### Formation energy of crystals that contain zinc: selection of a candidate

The formation energy of 11 crystals that contain zinc is calculated one candidate after another with SevenNet-l3i5 in SevenNet, until one is within 0.080 eV/atom of -2.277 eV/atom.

From earlier calculations, the volume per atom of each candidate is known. The values are given in the following table.

\begin{tabular}{lr}
\hline
candidate & volume per atom (Å³) \\
\hline
Mg5Zn2O7 (C2/m) & 9.804 \\
Sc3ZnO (Pm-3m) & 16.845 \\
MgZnO2 (R3m) & 12.332 \\
ZnGa2O4 (spinel) & 10.807 \\
ZnO (P6\_3mc) & 12.402 \\
LiZn3SbO6 (R-3c) & 12.079 \\
LaMnZn2 (P4/mmm) & 19.180 \\
NaZn13 (Fm-3c) & 16.568 \\
Zn6WMoN8 (Pm) & 12.571 \\
Mg2Zn2Si4P5N3 (P1) & 16.255 \\
KZn2Ga2 (P4/nmm) & 22.600 \\
\hline
\end{tabular}

The choice was guided by earlier results for crystals that contain zinc, in which a larger volume per atom mostly comes with a higher formation energy. The first calculation is for Mg2Zn2Si4P5N3 and gives -0.498 eV/atom. The value is above the target, and Mg5Zn2O7, with a smaller volume per atom of 9.804 Å³, is tried next. It gives -2.306 eV/atom. This crystal is therefore the one that was looked for.